**Uniaxial stress of W2MoSi6 (C2/m) as a function of strain along [100] under uniaxial stress**

The aim is to find the strain along [100] under uniaxial stress at which W2MoSi6 (C2/m) has a uniaxial stress of 4.3 GPa, within 0.6 GPa. The uniaxial stress is calculated with PET-OMat-S in UPET 0.3.1. Calculations are available only at -1.5, -0.75, +0.75 and +1.5 %.

The search begins at +1.5 %, with a result of 6.0 GPa. So far the value is too high. The next setting, -0.75 %, is chosen on the side indicated by the fact that more stretching needs more tensile stress, and it gives -3.2 GPa. A straight line through the last two runs reaches the target at about +1.08 %. The nearest available setting is +0.75 %, which gives 3.1 GPa. The search ends without a match. Settings +0.75 % and +1.5 % are neighbours and bracket 4.3 GPa, yet both results fall outside the tolerance. The nearest result is 3.1 GPa, from +0.75 %, and a straight line between the two gives the target at roughly +1.06 %.